**Finding the thickness of a film with (001) faces that gives K3SbS4 (I-43m) a chosen minimum direct gap**

The aim is to find the thickness of a film with (001) faces that brings the minimum direct gap of K3SbS4 (I-43m) to 2.22 eV, to within 0.01 eV. Each run is a calculation with PW91 in SIESTA. Before these calculations, the structures were relaxed with a different method, PBEsol. Calculations are available only at 7.7, 11.5, 15.3 and 19.2 Å.

The search begins at 15.3 Å, which gives 2.19 eV.

Too low so far. A second run at 11.5 Å is needed to see which way to go, and it gives 2.22 eV.

Since the value is now within the tolerance, no further runs are needed. The search took two runs in all.